### Strain along [100] under uniaxial stress as a control on the volume per atom of Ru11Mo (Pmm2)

Using PBE in VASP 6.6.1, we look for the strain along [100] under uniaxial stress that brings the volume per atom of Ru11Mo (Pmm2) to 14.13 Å³, within 0.01 Å³. Here the calculation accepts only a few settings, namely 0, +1, +2 and +3 %.

A first calculation at 0 % gives 13.92 Å³. The last value is too low, and stretching a crystal usually gives it more volume. So we step to +1 %, where the calculation returns 13.99 Å³.

The last two runs, joined by a straight line, put the target at about +3.0 %. We take +3 % as the nearest setting and find 14.13 Å³. The run at +3 % yields 14.13 Å³ and so meets the target of 14.13 Å³.

All runs from the steps above appear below, listed in the order we made them.

\begin{tabular}{lr}
\hline
strain (\%) & volume per atom (Å³) \\
\hline
0 & 13.92 \\
1 & 13.99 \\
3 & 14.13 \\
\hline
\end{tabular}